Finding the share of As replaced by Sb at which ZnGaAsS (R3m) reaches a target lattice parameter c

At what share of As replaced by Sb does ZnGaAsS (R3m) reach a lattice parameter c of 19.6305 Å, within 0.0400 Å? Calculations with r2SCAN in the unnamed plane-wave code can answer that, as follows. Of all the settings one might want, only 0, 33.3, 66.7 and 100 % can actually be computed.

I started at 100 %, which gives 19.9092 Å.

At an end of the range, the first value was too high. There is nothing further out to try, so the search steps inward to 66.7 %, where the value is 19.6527 Å.

So 66.7 % does the job, giving 19.6527 Å. That took two runs altogether.